Which of 12 yttrium vacancies has a defect formation energy of 12.41 eV, within 0.20 eV? We calculated the defect formation energy for one candidate at a time with MACE-MPA-0 in MACE. Previous calculations provide the outward shift of the neighbours for every candidate, listed below.

```
candidate  crystal structure                                                                defect  mean outward shift of neighbours (Å)
YRu3B2                P6/mmm                                           Y vacancy, cell of 35 atoms                                   0.0
YAl2             cubic Laves                                           Y vacancy, cell of 47 atoms                                   0.0
Y4TeSe2                 R-3m                             Y vacancy (6-fold site), cell of 27 atoms                                  -0.1
LuYCo4                 F-43m                                           Y vacancy, cell of 23 atoms                                  -0.1
Y2MgGe2               P4/mbm                                           Y vacancy, cell of 29 atoms                                   0.0
Y2Se3                      –                                    Y vacancy, sheet, cell of 34 atoms                                   0.0
Y2AlSi2                 Immm  Y vacancy, +1.5% biaxial strain in the (001) plane, cell of 34 atoms                                   0.0
YTiGe                 P4/nmm                                           Y vacancy, cell of 23 atoms                                   0.0
Y2TaNbO8                  P2                             Y vacancy (site 2 of 2), cell of 23 atoms                                   0.3
YPt2             cubic Laves                                           Y vacancy, cell of 23 atoms                                  -0.1
YRh3C                  Pm-3m                                           Y vacancy, cell of 39 atoms                                   0.0
Y8C3N                   R-3m                     Y vacancy (next to 2 C and 1 N), cell of 23 atoms                                   0.2
```

Going by earlier results for yttrium vacancies, candidates with a larger outward shift of the neighbours should mostly have a higher defect formation energy, so the choice is made on that basis.

1. The first candidate is the Y vacancy in Y2Se3, with a defect formation energy of 4.88 eV.
2. Since the value falls short, we chose the Y vacancy in Y2TaNbO8, with a larger outward shift of the neighbours of 0.3 Å, and obtained 12.29 eV.

This is the crystal sought, so the search ends here.